## Thickness of a film with (001) faces needed for a chosen band gap in NaF (rock salt)

The aim here is to find the thickness of a film with (001) faces at which NaF (rock salt) has a band gap of 7.677 eV, give or take 0.004 eV. Each run uses HSE06@PBE in GPAW. The geometries come from an earlier relaxation with PBEsol. The available settings are limited to 6.9, 9.3, 11.6 and 13.9 Å.

The search opens with a run at 13.9 Å. The result is 7.760 eV.
Run one used an extreme setting, and its value was too high. That leaves settings on one side only, and 11.6 Å comes next, giving 7.756 eV.
That moved in the right direction, though not far enough. Going on to 6.9 Å gives 7.676 eV.
This result is within tolerance, and the search is done.